Log: minimum optical phonon frequency of MgGa2O4 (spinel) as a function of biaxial strain in the (001) plane

I want to find the biaxial strain in the (001) plane at which the minimum optical phonon frequency of MgGa2O4 (spinel) reaches 130.1 cm⁻¹, within 0.4 cm⁻¹, using PBEsol calculations in VASP 6.6.1. Runs are possible at -3, -2, -1 and 0 % and at no other setting.

Run 1 at 0 %: 132.5 cm⁻¹. My starting point was already at the end of the range, and the result there was too high. That leaves only one direction to go, so the next run was -1 %, which gave 130.2 cm⁻¹. Close enough to 130.1 cm⁻¹. Search done.